Using LDA in the unnamed plane-wave code, we searched for the biaxial strain in the plane normal to [001] giving a shortest interatomic distance of 2.364 Å for GaCuSe2 (chalcopyrite), to within 0.001 Å. Runs were possible only at 0, +1.5, +2.25 and +3 %.

The search began at 0 %, with a result of 2.353 Å. The result so far was too low. It is known that stretching a crystal usually moves its atoms apart, so +1.5 % was chosen next and gave 2.364 Å. The value was within the tolerance, which ended the search.